At what pressure does the volume per atom of Ni3PdSi2Ge2 (Pm) come to 13.102 Å³, within 0.040 Å³? Calculations with PBEsol in VASP will settle this. It is worth stating the constraint explicitly: the only settings available for runs are 0, 2.5, 5, 7.5 and 10 GPa.

Starting at 0 GPa, we find 13.174 Å³.

The value so far is too high. Since pressure lowers the volume per atom, the next setting should lie on the side this indicates, and so we take 5 GPa, which gives 12.807 Å³.

The target lies between the results at 0 GPa and 5 GPa, so we try 2.5 GPa, which lies between them. It gives 12.990 Å³.

No setting delivers a result within the tolerance. The target of 13.102 Å³ is bracketed by the adjacent settings 0 GPa and 2.5 GPa, but neither one is close enough. We therefore report 0 GPa, with 13.174 Å³, as the nearest, and note that a linear estimate puts the target at about 1.0 GPa.